Target volume per atom for Ru (hcp): search over pressure

This search targets a volume per atom of 13.91 Å³, within 0.03 Å³, for Ru (hcp), varying the pressure. All runs use GFN1-xTB in tblite. Calculations are available only at the following settings: 0, 2.5, 5 and 10 GPa.

The first run, at 0 GPa, gives 14.07 Å³.

It is known that pressure lowers the volume per atom. As the value was too high, the search moved to 5 GPa, and the result was 13.76 Å³.

From a straight line through the two latest runs, the target lies at about 2.6 GPa. The nearest setting available is 2.5 GPa. It gives 13.91 Å³.

The run at 2.5 GPa gives 13.91 Å³, which meets the target of 13.91 Å³. The search took three runs.